Target effective electron mass for ZrHfO4 (P2_1/m): search over biaxial strain in the (001) plane

The aim is to find the biaxial strain in the (001) plane at which the effective electron mass of ZrHfO4 (P2_1/m) reaches 0.847 mₑ, within 0.006 mₑ. This is determined by calculations with PBE in SIESTA. The geometries used here had been relaxed with PBEsol. Runs can be performed at -2, -1, 0, +1 and +2 %, and at no other setting.

Run 1 is made at 0 % and gives 0.833 mₑ. Too low so far. The direction cannot be inferred from a single run, so the next run is at +1 %, with a result of 0.863 mₑ. The target of 0.847 mₑ falls between the results for 0 % and +1 %, which are neighbouring settings. Both results miss it by more than the tolerance. The nearest is 0 %, which gives 0.833 mₑ. On a straight line between the two, the target corresponds to roughly +0.5 %.